This section searches for the share of In replaced by Ga that brings the static permittivity of ScIn3O6 (R3) to 18.2, within 0.1. All runs use PBE in VASP. Only the settings 0, 33.3, 66.7 and 100 % are open to us for calculations.

We start at 0 % and obtain 15.4.

I start at one end of the range, and the result falls short. This leaves settings on one side only. With 66.7 %, the value becomes 17.7.

The direction is right but the step is too small. At 100 %, further along, the result is 18.2.

This lies within the tolerance of the target, so the search ends after three runs.